Target: a Debye temperature of 787 K, within 20 K, among 10 crystals of three elements. Calculations run one candidate at a time, with PET-MAD-S 1.6 in UPET 0.3.1. Volume per atom of each candidate, from earlier calculations:

```
candidate	structure	volume per atom (Å³)
HfCuN2	P3m1	11.5
AlWS4	C2/m	18.9
Sc2CN	P4/mmm	12.0
Hf2CN	P4/mmm	12.1
In6Sb5As	Cm	33.8
Li4Br3Cl	Pm-3m	19.5
Ba2SnS4	Ama2	30.8
ZnHgSe2	P3m1	26.1
MgHg4S5	I-4m2	25.4
Si4SnC5	I-4	11.4
```

Earlier results for crystals of three elements show that those with a larger volume per atom mostly have a lower Debye temperature. This guides the choice.

The search begins with In6Sb5As, whose Debye temperature is 199 K. That is below the target, so the next candidate should have a smaller volume per atom: Hf2CN, whose volume per atom is 12.1 Å³. It gives 510 K. To raise the result, the next crystal has a smaller volume per atom: Si4SnC5, at 11.4 Å³. Its calculation gives 891 K. That is too high, so the next candidate should have a larger volume per atom: Sc2CN, with 12.0 Å³, which gives 788 K. Found after four runs: this crystal is within the tolerance of the target value.